This entry searches 9 crystals with the cubic perovskite structure for one with a band gap of 6.4 eV, within 0.3 eV. Each candidate is calculated in turn with TASK in VASP. Before these calculations, all structures had been relaxed with r2SCAN. The table below gives the known mean atomic mass for each candidate.

| candidate | mean atomic mass (u) |
|---|---|
| BaSnO3 | 60.81 |
| BaNbO3 | 55.65 |
| BaZrO3 | 55.31 |
| ZnTlF3 | 65.35 |
| ZnAgF3 | 46.05 |
| KZnF3 | 32.29 |
| RbZnF3 | 41.57 |
| PbTiO3 | 60.61 |
| TiPbSe3 | 98.40 |

In earlier results for crystals with the cubic perovskite structure, the ones with a higher mean atomic mass mostly had a smaller band gap. This serves as a guide for the search. The first crystal calculated is BaSnO3. Its band gap is 2.3 eV. Too low. Moving to a lower mean atomic mass, the next choice is KZnF3 (32.29 u), which yields 6.4 eV. This crystal is within the tolerance, and the search is complete.